Finding the pressure that gives NiIrRu2 (P2/m) a desired mean nearest-neighbour distance

At which pressure does the mean nearest-neighbour distance of NiIrRu2 (P2/m) come to 2.605 Å, within a tolerance of 0.002 Å? To answer this, a series of PBEsol calculations was run in VASP. Calculations are available only at 0, 5, 10 and 20 GPa, so the answer can be given only in terms of these settings.

The search begins at 0 GPa, where the calculation yields 2.619 Å.

The present value is too high. Given that pressure usually brings the atoms closer together, the appropriate step is towards 5 GPa, and the run at that setting returned 2.606 Å. Since this agrees with the target of 2.605 Å within the tolerance, no further runs are needed.